Which share of K replaced by Na sets the lattice parameter a of KH (rock salt) to a given value

Target: lattice parameter a of KH (rock salt) equal to 5.470 Å within 0.040 Å, varying share of K replaced by Na. Method PBEsol, code VASP. The setting can only take the values 0, 25, 50, 75 and 100 %.

A first run at 100 % yields 4.791 Å. Result of the first run is too low, and it was taken at the outermost setting. The search therefore continues on the only side left, with 50 %, giving 5.267 Å. From a linear estimate the target lies at about 29 %, so next is 25 %, the closest available. It gives 5.446 Å. That is within the tolerance of the target, so the search stops here after three runs.

Each run mentioned above is listed below, in the order it was performed.

```json
[
  {"share replaced (%)": 100, "a (Å)": 4.791},
  {"share replaced (%)": 50, "a (Å)": 5.267},
  {"share replaced (%)": 25, "a (Å)": 5.446}
]
```